**Finding the biaxial strain in the (0001) plane that gives Ti3CrMo2N6 (P-6) a chosen maximum atomic spin moment**

At which biaxial strain in the (0001) plane does the maximum atomic spin moment of Ti3CrMo2N6 (P-6) reach 0.50 μB, to within 0.02 μB? Calculations with PBEsol in Quantum ESPRESSO 7.5 are used to find out. Only the settings -1.5, -0.75, 0, +0.75 and +1.5 % are available for calculation.

We begin at 0 %, which gives 0.43 μB. The result falls short of the target, but it does not tell us which way to go. A second run at −0.75 % gives 0.35 μB. The last two points, joined by a straight line, reach the target at about +0.66 %. The closest available setting, +0.75 %, gives 0.49 μB. The value lies inside the tolerance, so the search finishes with three runs.